Target: a band gap of 3.008 eV for ZnS (zinc blende), within 0.020 eV. Parameter: thickness of a film with (110) faces. Method: r2SCAN in the unnamed plane-wave code. Only the settings 3.9, 7.7, 11.6 and 15.4 Å can be run.

The search starts at 11.6 Å, with a result of 2.911 eV.
This is below the target. Since one run does not show which direction to take, a second run is made at 15.4 Å. It gives 2.861 eV.
The last step went in the wrong direction, so the next run is at 7.7 Å, on the other side. It gives 3.006 eV.
This is within the tolerance, and the search ends.

A complete list of the runs, in order of execution, follows.

| thickness (Å) | band gap (eV) |
|---|---|
| 11.6 | 2.911 |
| 15.4 | 2.861 |
| 7.7 | 3.006 |